This section looks for a transverse speed of sound of 1.78 km/s among 14 crystals that contain sulfur, with a tolerance of 0.07 km/s. Calculations use PET-MAD-S 1.6 in UPET 0.3.1 and are done one by one.

For each candidate, the mean atomic mass is known in advance. The values are:

| candidate | structure | mean atomic mass (u) |
|---|---|---|
| LaS | rock salt | 85.48 |
| V2SiAs2S2 | P-6m2 | 49.13 |
| Sn4Se3S5 | Cm | 72.67 |
| Al2S3 | R-3c | 30.03 |
| Pb5Te4S | I4/mmm | 157.85 |
| AgS | zinc blende | 69.97 |
| Zn2Cd3Se2S3 | Cm | 72.21 |
| Na2Bi2TeS3 | Cm | 85.97 |
| AlGaTeS2 | P4_3 | 57.69 |
| NbS | I4_1md | 62.48 |
| Sr3CaS4 | Pm-3m | 53.90 |
| TaVS5 | P-1 | 56.03 |
| Pb6Te2SeS3 | C2/m | 139.46 |
| Na2SrPbS4 | I-42m | 58.63 |

Among crystals that contain sulfur, earlier results link a higher mean atomic mass to a lower transverse speed of sound in most cases. We use this to choose.

The first candidate is Pb5Te4S. Its transverse speed of sound comes out at 1.61 km/s.

The value is below the target, so we pick a lower mean atomic mass. Pb6Te2SeS3 has 139.46 u and gives 1.75 km/s.

This crystal is the one that was looked for.